Which of 12 crystals that contain magnesium has a longitudinal speed of sound of 4.78 km/s, to within 0.20 km/s? The longitudinal speed of sound is obtained candidate by candidate from PBEsol+D3 calculations in SIESTA.

The mean atomic mass of each candidate is already known and is listed below.

| candidate | structure | mean atomic mass (u) |
|---|---|---|
| Mg4TeSe3 | P-43m | 57.7 |
| MgZnSe2 | P3m1 | 61.9 |
| MgCdSe2 | R3m | 73.7 |
| MgCdTe2 | R3m | 98.0 |
| MgGaInSe4 | R3m | 75.0 |
| MgO | zinc blende | 20.2 |
| MgBe2P2 | P-3m1 | 20.9 |
| MgBe2As2 | P-3m1 | 38.4 |
| Mg2HgTe2Se | I-4m2 | 97.2 |
| MgCdS2 | R3m | 50.2 |
| Mg2TeSe | Pmn2_1 | 63.8 |
| Mg4TeS3 | P3m1 | 40.1 |

Among crystals that contain magnesium, a higher mean atomic mass has in earlier results mostly gone together with a lower longitudinal speed of sound, and the selection follows this relation.

1. Calculated first, MgCdTe2 has a longitudinal speed of sound of 3.42 km/s.
2. As the result falls short of the target, the next candidate has a lower mean atomic mass. This is MgCdSe2, at 73.7 u, which gives 3.96 km/s.
3. A straight line through the last two results places the target at a mean atomic mass of about 36.8 u. Of the remaining candidates, MgBe2As2 comes closest (38.4 u) and gives 5.47 km/s.
4. The last two results, taken on a straight line, point to a mean atomic mass of about 54.5 u. The closest remaining crystal, Mg4TeSe3 with 57.7 u, gives 4.43 km/s.
5. Joining the two latest results by a straight line gives a mean atomic mass of roughly 51.2 u for the target. Among those left, MgCdS2 (50.2 u) is nearest, and its result is 4.87 km/s.

The result matches the target of 4.78 km/s within the tolerance, so this is the crystal that was looked for.